Determination of the pressure that yields a target volume per atom in GeSn2C (P-4m2)

For GeSn2C (P-4m2), the pressure is sought that yields a volume per atom of 21.88 Å³, with a tolerance of 0.08 Å³. Answers are obtained from PBE calculations carried out with GPAW. Calculations could be carried out only at 0, 2, 4 and 6 GPa.

The first run, at 0 GPa, gives 22.47 Å³. The current value is too high. As pressure lowers the volume per atom, the appropriate next setting is 4 GPa, for which the calculation returned 21.37 Å³. The straight line through the preceding two runs meets the target at roughly 2.1 GPa. At the nearest available setting, 2 GPa, the result is 21.88 Å³. The value thus meets the target of 21.88 Å³ within the stated tolerance, and the search ends here after three runs.